Searching among point defects in crystals that contain oxygen for a prescribed defect formation energy

We search 10 point defects in crystals that contain oxygen for one with a defect formation energy of 11.48 eV to within 0.20 eV, computing each candidate in turn with SevenNet-0+D3(BJ) in SevenNet.

Below, each candidate is given with its outward shift of the neighbours from prior calculations.

| candidate | crystal structure | defect | mean outward shift of neighbours (Å) |
|---|---|---|---|
| Mg2Pd3O8 | P6_3mc | Mg vacancy (6-fold site), cell of 25 atoms | 0.04 |
| SnSiO4 | Cmmm | Sn vacancy, +1.5% biaxial strain in the (001) plane, cell of 23 atoms | 0.11 |
| ZrHfGe2O8 | I-4 | Ge vacancy (site 1 of 2), cell of 23 atoms | 0.14 |
| ZnCdSn2O6 | R3 | O vacancy (4-fold site), cell of 39 atoms | -0.01 |
| Li2TaSbO6 | R3 | Sb vacancy, cell of 39 atoms | 0.17 |
| MgSiO3 | C2/m | Mg vacancy, cell of 29 atoms | 0.01 |
| MgZn5O6 | P3m1 | O vacancy (site 3 of 6), cell of 35 atoms | -0.11 |
| TiGeO4 | I4_1/a | Ge vacancy, cell of 23 atoms | 0.32 |
| Ba2HfTiO6 | Fm-3m | Ba vacancy, cell of 29 atoms | 0.04 |
| La5YO9 | P3m1 | La vacancy (site 2 of 5), cell of 44 atoms | 0.36 |

Prior data on point defects in crystals that contain oxygen link a larger outward shift of the neighbours with a higher defect formation energy in most cases. This relation directs the search.

Starting with the Sb vacancy in Li2TaSbO6, we obtain a defect formation energy of 12.65 eV. Since the value lies above the target, we choose the Sn vacancy in SnSiO4, a crystal with a smaller outward shift of the neighbours (0.11 Å). It returns 8.74 eV. A linear estimate from the last two results places the target near an outward shift of the neighbours of 0.15 Å. The closest remaining candidate, the Ge vacancy in ZrHfGe2O8 at 0.14 Å, yields 11.45 eV. This crystal meets the target of 11.48 eV within the tolerance, so the search stops here.